# Selecting from crystals that contain lead by degree of spin polarisation near the Fermi level

Problem: which of 9 crystals that contain lead has a degree of spin polarisation near the Fermi level of 15.1 %, within 3.0 %? We calculate the degree of spin polarisation near the Fermi level one candidate at a time, with LDA in VASP. Before these calculations, all structures had been relaxed with PBEsol. The mean atomic mass of each candidate is already known. It is listed below.

<table>
<tr><th>candidate</th><th>structure</th><th>mean atomic mass (u)</th></tr>
<tr><td>Ba2FePbO6</td><td>Fm-3m</td><td>63</td></tr>
<tr><td>LaTiPb4</td><td>P6/mmm</td><td>169</td></tr>
<tr><td>VPbO3</td><td>cubic perovskite</td><td>61</td></tr>
<tr><td>Fe3Co3Pb2C2</td><td>P-4m2</td><td>78</td></tr>
<tr><td>Sr2FePbO6</td><td>I4/m</td><td>53</td></tr>
<tr><td>Zr2FePbO6</td><td>P4/mmm</td><td>54</td></tr>
<tr><td>Co3NiSiPb</td><td>P3m1</td><td>78</td></tr>
<tr><td>Ca2FePbO6</td><td>I4/m</td><td>44</td></tr>
<tr><td>Fe3Co3Pb2C2</td><td>Pmmm</td><td>78</td></tr>
</table>

We can use a trend found in earlier results for crystals that contain lead. In these crystals, the degree of spin polarisation near the Fermi level is mostly lower where the mean atomic mass is higher. That guides our choice.

The search begins with Co3NiSiPb, which gives 24.7 %. The result exceeds the target. The next candidate should have a higher mean atomic mass. We take LaTiPb4, whose mean atomic mass is 169 u, and obtain 14.4 %. That is close enough to 15.1 %. This crystal is our answer.